**Determination of the pressure yielding a specified minimum direct gap for TiSi2O6 (C222)**

A minimum direct gap of 6.239 eV, within 0.020 eV, was sought for TiSi2O6 (C222) by varying the pressure. All runs were performed with HSE06 in VASP 6.6.1. Relaxation of the crystal structures had been carried out with PBE before these calculations. The settings available for the runs are limited to 0, 3, 6 and 12 GPa.

The first run, at 0 GPa, gave 5.897 eV. With the first run placed at the end of the range and its value found to be too low, the settings on one side were excluded. The calculation at 3 GPa followed and gave 6.031 eV. By a linear estimate, the target is reached at about 7.7 GPa. The run at the nearest setting, 6 GPa, yielded 6.142 eV. Continuing in the same direction, a run was made at 12 GPa, which yielded 6.241 eV. With this, the target was reached to within the tolerance after four runs in total. By interpolation between the runs, a value of exactly 6.239 eV would be reached at about 11.88 GPa.